Using MACE-MPA-0 in MACE 0.3.16, we searched for the share of Bi replaced by Sb at which the volume per atom of Bi4PClO4 (C2/m) equalled 20.226 Å³ within 0.060 Å³. Only 0, 25, 50, 75 and 100 % were open to calculation, so the answer had to be chosen from among these values.

A first run was made at 75 %. It gave 19.312 Å³.

Too low, but one run alone did not reveal which way to move. A run at 100 % followed and gave 18.995 Å³.

According to a straight line through the two latest points, the target lay near 3 %. A run at 0 %, as close to this as possible, gave 20.238 Å³.

This fell within the tolerance, so the search was complete after three runs.